## Adjusting thickness of a film with (11-20) faces to reach a given minimum direct gap in MgCdSe2 (R3m)

The thickness of a film with (11-20) faces that brings the minimum direct gap of MgCdSe2 (R3m) to 2.801 eV ± 0.010 eV is sought, using HSE06@PBE in GPAW. Geometries come from an earlier relaxation with r2SCAN. Runs are possible only at 4.3, 6.5, 8.6 and 10.8 Å.

The search begins at 6.5 Å, with a result of 2.842 eV. The result exceeds the target. A second run at 4.3 Å, to find the direction, gives 3.321 eV. Reversing direction to 8.6 Å gives 2.808 eV. That meets the target within the tolerance. The search stops here after three runs.